## Screening crystals of space group I-4m2 that contain carbon for a required elastic constant C11

Using PET-OMat-S in UPET 0.3.1, we calculate the elastic constant C11 of 11 crystals of space group I-4m2 that contain carbon one by one until we find a value within 8 GPa of 229 GPa.

The formation energies of the candidates, known from earlier calculations, are as follows:

```
candidate  formation energy (eV/atom)
Ti4CS                           -0.67
Si2SnC3                          0.17
NbSi2C3                          0.06
Si2PbC3                          0.45
Ti2W2CN                         -0.53
Ti2Mo2CN                        -0.62
Nb4CN2                          -0.82
TiMoC                           -0.41
HfSi2C3                         -0.08
Si6SnC7                         -0.06
Ge2SnPb2C                        0.66
```

For crystals of space group I-4m2 that contain carbon, previous results indicate that the elastic constant C11 mostly falls as the formation energy rises: a higher formation energy tends to mean a lower elastic constant C11. The choice of candidate follows this trend.

Starting with Nb4CN2, we obtain 534 GPa. To bring the value down toward the target, we try a higher formation energy. Si2PbC3, at 0.45 eV/atom, gives 360 GPa. That is above the target, so the next candidate should have a higher formation energy: Ge2SnPb2C, whose formation energy is 0.66 eV/atom. It gives 81 GPa. Result of the search: no match. The values computed so far, read against the search rule, place the required formation energy between 0.45 eV/atom and 0.66 eV/atom. None of the candidates we have not yet tried lies in that range. The value for Si2PbC3, 360 GPa, was the closest.